Goal: among 11 crystals of space group Amm2 that contain germanium, find one whose density of states near the Fermi level is 0.60 states/eV per atom within 0.02 states/eV per atom. Calculations use PBE in SIESTA, one crystal at a time. Earlier calculations provide the following values of volume per atom for the candidates.

| candidate | volume per atom (Å³) |
|---|---|
| Ti3NiPd2Ge3 | 15.39 |
| CoPd3Ge2 | 15.23 |
| PdRu5SiGe2 | 14.61 |
| La2AuSi3Ge3 | 22.21 |
| NiPt5SiGe3 | 16.02 |
| PdIr5SiGe2 | 15.02 |
| Ti2TaPd3Ge3 | 16.04 |
| Ti3Pd2PtGe3 | 16.05 |
| Ti3CoPd2Ge3 | 15.33 |
| Hf2Si2Ge3C | 20.29 |
| Nb2Si2Ge3C | 19.30 |

We use a trend from earlier results for crystals of space group Amm2 that contain germanium: where the volume per atom is larger, the density of states near the Fermi level is mostly lower. We start with PdRu5SiGe2, which gives 0.88 states/eV per atom. Too high. Next is Nb2Si2Ge3C, whose volume per atom is larger, at 19.30 Å³. The result is 0.68 states/eV per atom. A straight line through the last two results puts the target at a volume per atom of about 21.18 Å³. Of the remaining crystals, Hf2Si2Ge3C comes nearest (20.29 Å³). It gives 0.49 states/eV per atom. The search ends without a match. The results so far and the search rule point to a volume per atom between 19.30 Å³ and 20.29 Å³. No untried candidate lies in that range. The closest result was for Nb2Si2Ge3C, at 0.68 states/eV per atom.